Goal: find, among 13 films with (0001) faces, one with a work function of 4.05 eV (±0.06 eV). Each candidate is calculated in turn with PBE in GPAW. Here are the candidates with their mean nearest-neighbour distance, taken from earlier calculations:

```
candidate	crystal structure	film	mean nearest-neighbour distance (Å)
Ta2NbCo9(0001)	P-3m1	18.9 Å	2.5384
Sc2Hf3Ta3(0001)	–	10 Å, Ta at the surface	2.8863
Lu(0001)	hcp	21.9 Å	3.3883
Hf3Sb(0001)	P6_3/mmc	7.7 Å	3.0584
Rb(0001)	–	8 Å, Rb at the surface	4.6749
ZnPd3(0001)	P6_3/mmc	9.0 Å	2.7170
TaSiGe(0001)	P3_212	11.2 Å	2.5997
InAg2(0001)	–	14 Å, In at the surface	2.9348
In2AgAu(0001)	–	7 Å, In at the surface	2.9254
WSi2(0001)	P6_422	11.1 Å	2.5077
Rh(0001)	hcp	8.8 Å	2.6815
MoSi2(0001)	P6_222	4.4 Å	2.5167
In3Sn2(0001)	–	14 Å, Sn at the surface	3.3268
```

Going by past results for films with (0001) faces, those with a larger mean nearest-neighbour distance mostly show a smaller work function, and the candidate is chosen accordingly.

I started with Rh(0001). Its work function comes out as 5.22 eV. Too high. A larger mean nearest-neighbour distance should help, so Lu(0001) (3.3883 Å) comes next and yields 3.37 eV. A linear estimate from the last two points gives a mean nearest-neighbour distance of about 3.1285 Å. Hf3Sb(0001) (3.0584 Å) is nearest and gives 4.03 eV. It matches 4.05 eV, which ends the search after three runs.